# Searching among crystals of space group P1 for a given Young's modulus

Which of the 13 crystals of space group P1 has a Young's modulus of 96.9 GPa, within 6.0 GPa? We calculate the Young's modulus of one candidate after another with PET-OMat-S in UPET. From earlier calculations, the mean nearest-neighbour distance of each candidate is already known, and the values are listed below.

```
candidate      mean nearest-neighbour distance (Å)
Al8AgAu4Pt3                                 2.5548
AlGaIn2Sb2As2                               2.6044
Mg4HfSi2SnN8                                1.8789
Mg4SiGeSn2N8                                1.9430
AlGa2InSb4                                  2.7135
Al3In2BN6                                   1.8213
PdPt3Si2Ge2                                 2.4677
Al2Ga4As3P3                                 2.4091
Al6GaBP8                                    2.2549
MgZnCd2Te3S                                 2.5711
CsRbSn4Br5Cl5                               2.8257
Al5Ga4In3As12                               2.5021
BeCu2GeTeSe3                                2.3472
```

For crystals of space group P1, earlier results indicate that the mean nearest-neighbour distance and the Young's modulus mostly move in opposite directions, with a larger mean nearest-neighbour distance going with a lower Young's modulus. We let this guide the search.

PdPt3Si2Ge2 is calculated first, and its Young's modulus is 136.6 GPa. The value is too high. A larger mean nearest-neighbour distance should help, so we take AlGaIn2Sb2As2, whose mean nearest-neighbour distance is 2.6044 Å, and obtain 65.2 GPa. On a straight line through the last two points, the target corresponds to a mean nearest-neighbour distance of about 2.5437 Å. We therefore take Al8AgAu4Pt3, whose mean nearest-neighbour distance of 2.5548 Å is the closest left, and obtain 100.3 GPa. This is the crystal we were looking for, so the search ends here after three runs.